# Finding the strain along [110] under uniaxial stress that gives K2S (antifluorite) a chosen transverse strain

To find the strain along [110] under uniaxial stress at which K2S (antifluorite) has a transverse strain of −0.21 % within 0.04 %, runs at several settings are calculated with r2SCAN in GPAW. Calculations are available only at -1.5, -0.75, +0.75 and +1.5 %.

The first run, at −0.75 %, gives 0.23 %. So far the value is too high. It is known that a crystal that is stretched in one direction usually shrinks across it, and this points to +1.5 % as the next setting. The calculation there gives −0.43 %. On a straight line through the last two runs, the target falls at roughly +0.75 %. The next run is therefore at +0.75 %, which gives −0.21 %. Since the value is now within the tolerance, no further runs are needed. The search took three runs in all.